The question is at which pressure the volume per atom of Ti2CN (R-3m) comes to 9.586 Å³, within 0.020 Å³. The runs use r2SCAN+rVV10 in the unnamed plane-wave code. The choice of setting is limited to 0, 2.5, 5, 7.5 and 10 GPa.

The search starts at 7.5 GPa. The result is 9.504 Å³.

The value is too low. We know that pressure lowers the volume per atom. So we move to 5 GPa. The result is 9.581 Å³.

The target 9.586 Å³ is met within the tolerance. The search ends here.